### Target volume per atom for Zr3HfCN3 (Amm2): search over strain along [001] under uniaxial stress

The aim is to find the strain along [001] under uniaxial stress at which the volume per atom of Zr3HfCN3 (Amm2) reaches 12.000 Å³, within 0.010 Å³. This is determined by calculations with r2SCAN in the unnamed code. Runs can be performed at -3.6, -2.4, -1.2 and 0 %, and at no other setting.

The search starts at 0 %, with a result of 12.195 Å³. It is known that stretching a crystal usually gives it more volume. As the value was too high, the search moved to -1.2 %, and the result was 12.098 Å³.

The linear estimate from the last two runs is about -2.4 %. The run is made at -2.4 %, the nearest available setting, and gives 12.001 Å³. The result agrees with the target of 12.000 Å³ within the tolerance, so no further runs were made.